Calculations with MACE-MPA-0+D3(BJ) in MACE 0.3.16 are used to find at which biaxial strain in the (0001) plane the density of MoSeS (P6_3mc) comes to 5.866 g/cm³, within 0.010 g/cm³. The available settings are 0, +0.8, +1.6 and +2.4 %. No other settings can be run.

At 0 %, the first run gives 6.091 g/cm³. The current result is too high. It is known that stretching a crystal usually lowers its density. This points to +1.6 %, which gives 5.944 g/cm³.

Drawing a straight line through the last two results gives about +2.45 %. At +2.4 %, the nearest setting, the result is 5.873 g/cm³. That is close enough to 5.866 g/cm³. No further runs are needed.

Table of all runs, in the order carried out:

```
strain (%)  density (g/cm³)
0                     6.091
1.6                   5.944
2.4                   5.873
```